Which of 17 crystals that contain tin has a mean nearest-neighbour distance of 1.688 Å, to within 0.040 Å? The mean nearest-neighbour distance is calculated for one candidate after another with PBE+rVV10L in VASP. The table gives the known mean atomic mass of every candidate.

```
candidate     structure  mean atomic mass (u)
TiSn2S6           P-3m1                  53.1
Si3Ge4Sn          P-43m                  61.7
SnS2           P6_3/mmc                  60.9
SnSiO4            F-43m                  35.1
SnPb4SeS4           R3m                 115.5
SnPb3Se4          Pm-3m                 132.0
TiSnPb2O6        P4/mmm                  67.7
Hf2GeSnO8          Cmm2                  56.4
CdSnSb2            P3m1                 118.7
Sn2SeS             Pmm2                  87.1
Sr2TiSnO6        P4/mmm                  43.8
SnTeSe            P-3m1                 108.4
Si5Sn              P3m1                  43.2
AuSn3        Cu3Au type                 138.3
SnO              P4/nmm                  67.4
SnC            wurtzite                  65.4
Mg2Sn      antifluorite                  55.8
```

Earlier results for crystals that contain tin show that those with a higher mean atomic mass mostly have a larger mean nearest-neighbour distance. This guides the choice among the candidates.

1. Starting with TiSnPb2O6, the calculation gives 2.146 Å.
2. Since the result is above the target, SnSiO4 is chosen next for its lower mean atomic mass of 35.1 u. Its result is 1.669 Å.

The search is complete after two runs, since this crystal meets the target.